For LiI (rock salt), the question is which pressure gives a lattice parameter a of 5.85 Å, with a tolerance of 0.01 Å. The runs use r2SCAN in VASP 6.6.1. Calculations are available only at 0, 1, 2 and 3 GPa.

The search begins at 0 GPa, which gives 5.99 Å. So far the value is too high. It is known that pressure usually shortens the lattice parameters, and this points to 2 GPa as the next setting. The calculation there gives 5.85 Å. Since the value is now within the tolerance, no further runs are needed. The search took two runs in all.